### A crystal with a wanted volume per atom among crystals of three elements

We are given 14 crystals of three elements and need one with a volume per atom of 21.1 Å³, to within 0.7 Å³. Candidates are calculated one by one using LAK in VASP 6.6.1. Already available for each candidate is its mean atomic mass, as listed here.

```
candidate,structure,mean atomic mass (u)
Co3NiSi8,Pm-3m,38.3
BaRu2P2,I4/mmm,80.3
Si2GeN4,P2_1/m,26.4
Si4SnC5,R3m,29.1
Cr3GaN,Pm-3m,47.9
In4As3P,P-43m,89.4
InAlSb2,R3m,96.3
V4CN3,Cmmm,32.2
AgNO3,R-3c,34.0
LiBrO3,R3m,27.0
NaZnAs,P4/nmm,54.4
In2AsN,P-4m2,79.6
CoRu5Mo2,Amm2,94.5
InAlN2,Pmn2_1,42.5
```

Earlier results for crystals of three elements show that those with a higher mean atomic mass mostly have a larger volume per atom. This guides the choice of the next candidate.

To start, we take In4As3P, which gives 29.1 Å³.

To bring the value down, NaZnAs is calculated (mean atomic mass 54.4 u, lower): 20.6 Å³.

Since this crystal meets the target, the search is complete after two runs.